For ZrHf (Cmmm), the aim is a Fermi velocity of 3.654 ×10⁵ m/s within 0.010 ×10⁵ m/s, reached by varying the pressure. The runs use PBE in CP2K. Calculations are available only at the settings 0, 1.5, 3 and 4.5 GPa.

The first run, at 0 GPa, gives 3.518 ×10⁵ m/s. The value from the first run, made at the end of the available range, is too low. The search accordingly moves to the settings that remain on one side, beginning with 3 GPa, which gives 3.656 ×10⁵ m/s. With the result inside the tolerance, the search is complete after two runs. The runs, interpolated, indicate that 3.654 ×10⁵ m/s is met exactly at about 2.96 GPa.